For SnO (P4/nmm), the mean nearest-neighbour distance is to be brought to 2.2432 Å, within 0.0020 Å, by choosing the biaxial strain in the (001) plane. Calculations with PBE+D3(BJ) in VASP 6.6.1 at different settings settle the question. Calculations are available only at -1.6, -0.8, 0, +0.8 and +1.6 %, so the answer has to be chosen from among these settings.

At -0.8 %, the first run gives a value of 2.2356 Å. The result up to now is too low. It is known that stretching a crystal usually moves its atoms apart, so the setting should be changed in that sense, and we therefore try 0 %, obtaining 2.2432 Å. Since this lies within the tolerance of the target value, we stop here, having made two runs in total.